For NbC (rock salt), we seek the biaxial strain in the (111) plane at which the product of resistivity and mean free path equals 7.142 ×10⁻¹⁶ Ω m² within 0.008 ×10⁻¹⁶ Ω m², using PBEsol calculations in VASP. For reference, the available settings are -0.8, 0, +0.8 and +1.6 %, and no others.

The search starts at 0 %, with a result of 7.075 ×10⁻¹⁶ Ω m². The value is below the target, and a single run cannot tell the direction, so we try -0.8 % next. The result is 6.993 ×10⁻¹⁶ Ω m². A linear estimate based on the two most recent runs points to about +0.65 %. Running at the nearest setting, +0.8 %, gives 7.142 ×10⁻¹⁶ Ω m². This lies within the tolerance, so the search ends after three runs.